Screening crystals that contain sulfur for a target value of the effective electron mass

From 8 crystals that contain sulfur, a crystal is to be identified whose effective electron mass is 0.24 mₑ, within 0.02 mₑ. The effective electron mass is obtained one candidate at a time from TASK calculations in VASP. The crystal structures had been relaxed with PBEsol before these calculations. The values of band gap from earlier calculations are collected in the following table.

| candidate | structure | band gap (eV) |
|---|---|---|
| NaGaS2 | I-42d | 4.62 |
| K3NaH4S4 | P1 | 5.62 |
| ZnHgSeS | P3m1 | 1.33 |
| LiAgS | half-Heusler | 1.77 |
| GaAuS2 | I-42d | 0.91 |
| RbNbS3 | Amm2 | 0.47 |
| Cd5Te2Se2S | R3m | 1.39 |
| CsNbS3 | Amm2 | 1.67 |

The choice is guided by earlier results for crystals that contain sulfur: where the band gap is larger, the effective electron mass is mostly larger as well. Starting with GaAuS2, the calculated effective electron mass is 0.14 mₑ. The result lies below the target. The next choice is therefore Cd5Te2Se2S, whose band gap of 1.39 eV is larger. Its result is 0.16 mₑ. Since the value is too low, a candidate with a larger band gap is chosen, namely CsNbS3 (1.67 eV). The calculation gives 0.98 mₑ. The search therefore ends without a match. On the evidence of the results so far and the rule that guided the search, the wanted crystal should have a band gap between 1.39 eV and 1.67 eV, yet none of the untried candidates falls within that interval. The closest value obtained was that of Cd5Te2Se2S, at 0.16 mₑ.